The question was which pressure brings the mean nearest-neighbour distance of KBe2BO3F2 (R32) to 1.5641 Å, give or take 0.0020 Å. I answered it with r2SCAN runs in VASP. Keep in mind that the settings are limited to 0, 5, 10, 15 and 20 GPa.

I started at 0 GPa. That gave 1.5906 Å.

We are too high at this point. It is known that pressure usually brings the atoms closer together. That points to 5 GPa, which gives 1.5641 Å. This lies within the tolerance of the target. The search took two runs.